Among 9 crystals of four elements, one with a band gap of 2.79 eV, within 0.10 eV, is wanted. The calculations are done with r2SCAN+rVV10 in VASP, candidate by candidate. For the structure relaxation, PBEsol was used, which is not the method behind the values shown here.

Before the search begins, the mean atomic mass is known for every candidate. The table lists these values.

| candidate | mean atomic mass (u) |
|---|---|
| Ba10As5Br4Cl (R-3m) | 105.15 |
| LiGa3Tl3Bi (P4mm) | 129.78 |
| GaB2SbN2 (P3m1) | 40.19 |
| GaInCu2O4 (P2/m) | 46.95 |
| VPb2BiO6 (P4/mmm) | 77.03 |
| Y2Al3GaN6 (P1) | 34.38 |
| Na2TeH2O (Pm) | 31.93 |
| CaLiAlF6 (P-31c) | 20.89 |
| Al5SbAs2P2 (I-4m2) | 46.85 |

In earlier results for crystals of four elements, the mean atomic mass and the band gap mostly move in opposite directions, so a higher mean atomic mass points to a smaller band gap. This guides the choice. A first calculation for LiGa3Tl3Bi gives 0.00 eV. The value falls short of the target, so we go to a lower mean atomic mass. For Ba10As5Br4Cl (mean atomic mass 105.15 u), the result is 1.27 eV. The linear estimate from the last two results is a mean atomic mass of about 75.67 u. The closest remaining candidate is VPb2BiO6, with 77.03 u, and it yields 0.00 eV. The result for VPb2BiO6 moved away from the target, against the rule of thumb. So the mean atomic mass is not all that counts. The search goes on. Since the result is below the target, we look for a lower mean atomic mass. Y2Al3GaN6, at 34.38 u, gives 2.72 eV. Since this is close enough to 2.79 eV, we have found the crystal and stop here after four runs.